## Pressure required for a given lattice parameter c of BaCaZr2O6 (P4/mmm)

At which pressure does the lattice parameter c of BaCaZr2O6 (P4/mmm) equal 8.2337 Å, within 0.0080 Å? Rigid-ion Morse calculations in LAMMPS 22 Jul 2025 are used to answer this. Runs are available at 0, 3, 6 and 12 GPa and at no intermediate or further settings.

Starting at 0 GPa, the calculated value is 8.3184 Å.
Because pressure usually shortens the lattice parameters, a value that is too high indicates which side to search. The next setting was 3 GPa, and the result was 8.2746 Å.
A linear estimate from the last two results gives about 5.8 GPa. The closest setting that can be used is 6 GPa, and it gives 8.2342 Å.
Since this is close enough to 8.2337 Å, the search is complete.